Search for a target bulk modulus among crystals that contain nitrogen

A crystal with a bulk modulus of 37.97 GPa within 5.00 GPa is sought among 11 crystals that contain nitrogen. The calculations, performed one candidate at a time, employ PBE+D4 in CP2K. The following table gives the volume per atom of the candidates, taken from previous calculations.

| candidate | structure | volume per atom (Å³) |
|---|---|---|
| LaN | rock salt | 18.5 |
| InN | zinc blende | 15.9 |
| AlGa2As2N | I-4m2 | 18.6 |
| AlIn2Sb2N | P3m1 | 26.0 |
| Al2PN | Pmc2_1 | 14.6 |
| Ba2CaBiN | P4/mmm | 31.4 |
| InN | rock salt | 12.9 |
| GaInN2 | P3m1 | 13.7 |
| BaCa2BiN | P4/mmm | 27.7 |
| InBPN | P3m1 | 13.8 |
| Al3BN4 | P-43m | 9.2 |

As earlier results for crystals that contain nitrogen show, candidates whose volume per atom is larger usually have a bulk modulus that is lower. The search is steered by this trend. The initial candidate, InBPN, returns a bulk modulus of 131.79 GPa. The value lies above the target. The next candidate, AlIn2Sb2N, has a larger volume per atom of 26.0 Å³ and gives 53.74 GPa. A linear estimate from the two most recent results suggests a volume per atom of approximately 28.5 Å³. The nearest remaining candidate is BaCa2BiN, with 27.7 Å³, which yields 47.00 GPa. Drawing a straight line through the last two points, the target corresponds to a volume per atom near 30.0 Å³. Of those left, Ba2CaBiN is closest at 31.4 Å³, and its result is 40.96 GPa. This crystal is therefore the one sought, and the search ends after four runs.